In this part we want to find the biaxial strain in the (001) plane at which the volume per atom of SrSiGePbO6 (Pmmm) reaches 11.077 Å³, within 0.040 Å³. To answer this we ran calculations with PBEsol in VASP. Only the settings -1.5, 0, +1.5 and +3 % were possible for the runs.

We started at -1.5 % and got 10.337 Å³. So far the value is too low. We know that stretching a crystal usually gives it more volume, so the next step was 0 %, which gave 10.576 Å³. From a straight line through the last two runs we expect the target at about +3.1 %. The nearest setting is +3 %, giving 11.076 Å³. That is within the tolerance, so the search stops here.

For reference, the following table collects every run described above in the order they were done.

| strain (%) | volume per atom (Å³) |
|---|---|
| -1.5 | 10.337 |
| 0 | 10.576 |
| 3 | 11.076 |